At which biaxial strain in the (0001) plane does the density of SrCaF4 (R-3m) come to 3.586 g/cm³, give or take 0.009 g/cm³? We answer this with PBE runs in SIESTA. The available settings are limited to -1.5, 0, +1.5 and +3 %, and the answer must be sought among these.

Starting point -1.5 %, result 3.767 g/cm³. With the value too high and knowing that stretching a crystal usually lowers its density, we step over to +1.5 %. That run gives 3.651 g/cm³.

A straight line through the last two runs hits the target at about +3.2 %. The nearest available setting is +3 %, which gives 3.592 g/cm³. That is within the tolerance, so the search stops here after three runs.

The table below collects the runs above, oldest first.

| strain (%) | density (g/cm³) |
|---|---|
| -1.5 | 3.767 |
| 1.5 | 3.651 |
| 3 | 3.592 |